**Finding a crystal with a wanted bulk modulus among crystals with the half-Heusler structure**

Which of the 13 crystals with the half-Heusler structure reaches a bulk modulus of 207 GPa, within 4 GPa? We answer this by calculating candidates one at a time with PBEsol in GPAW 26.7.0. The table below lists the mean nearest-neighbour distance of each candidate, taken from earlier calculations.

```
candidate	mean nearest-neighbour distance (Å)
NbCoSi	2.41
ZrPtSn	2.74
LuHgSn	2.94
YPdBi	2.87
MgPdBi	2.78
CaAuAs	2.81
LiAlGe	2.59
MgAgBi	2.87
ZrNiGe	2.52
LiInGe	2.72
LiZnP	2.46
AlCuAg	2.53
TiPdSi	2.52
```

For crystals with the half-Heusler structure, previous results suggest that the mean nearest-neighbour distance and the bulk modulus tend to move in opposite directions: a larger mean nearest-neighbour distance mostly means a lower bulk modulus. The search makes use of this.

For the first candidate, LiZnP, the result is 73 GPa. This falls short of the target. A candidate with a smaller mean nearest-neighbour distance is needed, and NbCoSi, with a mean nearest-neighbour distance of 2.41 Å, gives 209 GPa. The result lies close enough to 207 GPa, which makes this crystal the one we wanted. The search ended after two runs.